For NbRuPb2O6 (P4/mmm), I searched for the biaxial strain in the (001) plane that gives a mean nearest-neighbour distance of 2.146 Å, within 0.001 Å. The runs used MACE-MPA-0 in MACE 0.3.16. I can only run it at -2.25, -1.5, -0.75 and 0 %.

Starting at 0 %, I got 2.156 Å. The current value is too high. The relevant fact here is that stretching a crystal usually moves its atoms apart. Following it, the next setting is −0.75 %. That run gives 2.151 Å. The linear estimate from the last two runs is about −1.50 %. I used −1.5 %, the closest setting, and got 2.146 Å. This is close enough to 2.146 Å. The search ends after three runs.

Here are all the runs, in the order I made them.

| strain (%) | mean nearest-neighbour distance (Å) |
|---|---|
| 0 | 2.156 |
| −0.75 | 2.151 |
| −1.5 | 2.146 |